At which biaxial strain in the (100) plane does the mean nearest-neighbour distance of ScMnCo (Amm2) come to 2.5236 Å, within 0.0030 Å? Calculations with MACE-MPA-0, performed in MACE, are used to answer this. Calculations are available only at the following settings: -2, -1, 0, +1 and +2 %.

A first calculation at 0 % yields 2.5161 Å. At this stage the result is too low. It is known that stretching a crystal usually moves its atoms apart. The search therefore moves to +1 %, where the value is 2.5334 Å. The neighbouring settings 0 % and +1 % give results on either side of 2.5236 Å, and both miss the tolerance. The best available setting is therefore 0 %, with 2.5161 Å. On a straight line between the two results, the target corresponds to about +0.4 %.